In this section I try to find which of 10 crystals of space group I4/m has a density of 6.92 g/cm³ to within 0.10 g/cm³, calculating the density of one candidate after another with MACE-MPA-0+D3(BJ) in MACE 0.3.16.

The following table gives the mean atomic mass of each candidate, which was known before the search.

```
candidate,mean atomic mass (u)
Sr2ZrHfO6,54.09
Sr2HfTiO6,49.76
ScTaPb2O6,73.63
Sr2ScNbO6,40.91
Sr2BiAsO6,55.51
Sr2HfSnO6,56.84
Ba2Zr6BCl17,55.21
La2ScAlO6,44.58
Sr2TiSnO6,43.78
K4IrO4,45.85
```

Since earlier results for crystals of space group I4/m show that a higher mean atomic mass generally comes with a higher density, this was used as a guide in the search.

1. The first calculation was done for K4IrO4, and the result is 4.23 g/cm³.
2. This is too low, so the next candidate should have a higher mean atomic mass: Sr2HfSnO6, with a mean atomic mass of 56.84 u, which gives 6.98 g/cm³.

This is close enough to the target of 6.92 g/cm³, so this crystal is the one that was sought, found after two runs.